**Finding the pressure at which ScTaPb2O6 (P4/mmm) reaches a target minimum direct gap**

The question is at which pressure the minimum direct gap of ScTaPb2O6 (P4/mmm) reaches 2.419 eV, within 0.005 eV. This can be answered with calculations using r2SCAN in VASP 6.6.1. Of all the settings one might want, only 0, 2, 4 and 8 GPa can actually be computed.

At 0 GPa the result is 2.450 eV. At an end of the range, the first value was too high. There is nothing further out to try, so the search steps inward to 4 GPa, where the value is 2.395 eV. A linear estimate based on the last two runs suggests 2.3 GPa. The closest setting is 2 GPa, and the calculation there gives 2.422 eV. That is within tolerance of the target, so the search stops here.

Below is a summary of the runs discussed so far, listed in the order they were done.

| pressure (GPa) | minimum direct gap (eV) |
|---|---|
| 0 | 2.450 |
| 4 | 2.395 |
| 2 | 2.422 |